## Elastic constant C12 of Rb2KNb3O9 (P3m1) as a function of share of Nb replaced by Ta

For Rb2KNb3O9 (P3m1), we look for the share of Nb replaced by Ta that gives an elastic constant C12 of 100 GPa within 2 GPa. The elastic constant C12 is calculated with HSE06, using the unnamed code. Runs can be done at 0, 33.3, 66.7 and 100 %, and at no other setting.

The first setting tried is 33.3 %, which gives 74 GPa. The result is too low, and one point does not give a direction. A second run at 100 % gives 99 GPa. No further runs are needed, because this value is within the tolerance. In total, the search took two runs.